# Tuning the lattice parameter a of HfTi4N5 (Immm) by pressure

At which pressure does the lattice parameter a of HfTi4N5 (Immm) reach 2.9998 Å, within 0.0030 Å? Calculations with PBE in VASP answer this. Runs are available only at 0, 4, 8, 12 and 16 GPa.

The search starts at 0 GPa, which gives 3.0537 Å. So far the value was too high. The next setting, 4 GPa, lies on the side indicated by the fact that pressure usually shortens the lattice parameters. Its result was 3.0385 Å. A straight line through the last two runs reaches the target at about 14.2 GPa. The nearest available setting, 16 GPa, gives 2.9982 Å. This is within the tolerance. The search ends after three runs.